### Search over pressure for the target volume per atom of NbRuO4 (Cmmm)

The question is which pressure gives NbRuO4 (Cmmm) a volume per atom of 10.969 Å³, within 0.030 Å³. It was answered by calculations with PBE in VASP. Bear in mind that we can only look at 0, 5, 10 and 15 GPa, since those are the settings for which runs can be done here.

At 5 GPa, the starting point, the result is 11.173 Å³. The value so far is too high. Since pressure lowers the volume per atom, the next setting to try is 10 GPa, which gives 10.954 Å³. That meets the target within the tolerance, which ends the search after two runs.